This section seeks, among 11 crystals of space group I-4m2, one whose longitudinal speed of sound is 4.38 km/s within 0.10 km/s. Each candidate is calculated in turn with PBEsol in VASP.

Listed in the following table is the mean nearest-neighbour distance of each candidate, as obtained in earlier calculations.

```
candidate  mean nearest-neighbour distance (Å)
Hf2TiTaN4                               2.1874
Al2GaP3                                 2.3638
GaIn2Bi3                                2.8348
Ga2In3P5                                2.4557
Cd5TeSe4                                2.6596
NbGaO4                                  1.9625
SrZnCuGe2                               2.6573
Mg5TeSe4                                2.5981
YGa2N3                                  2.0212
LaYV2O8                                 1.8228
Ga5In3Sb8                               2.6893
```

Earlier results for crystals of space group I-4m2 show that those with a larger mean nearest-neighbour distance mostly have a lower longitudinal speed of sound. This guides the choice among the candidates.

With Al2GaP3 as the first candidate, the result is 7.14 km/s.

To bring the value down, the next candidate is GaIn2Bi3, whose mean nearest-neighbour distance is larger at 2.8348 Å. The result is 2.84 km/s.

Drawing a straight line through the last two results places the target near a mean nearest-neighbour distance of 2.6661 Å. The closest remaining candidate is Cd5TeSe4, with 2.6596 Å, which yields 3.50 km/s.

The last two results, joined by a straight line, point to a mean nearest-neighbour distance of about 2.4260 Å. With 2.4557 Å, Ga2In3P5 comes closest of the remaining candidates. Its result is 5.20 km/s.

A straight line through the last two results puts the target at a mean nearest-neighbour distance of about 2.5541 Å. Of the candidates left, Mg5TeSe4 comes nearest at 2.5981 Å, and it gives 4.34 km/s.

This crystal is therefore the one that was sought.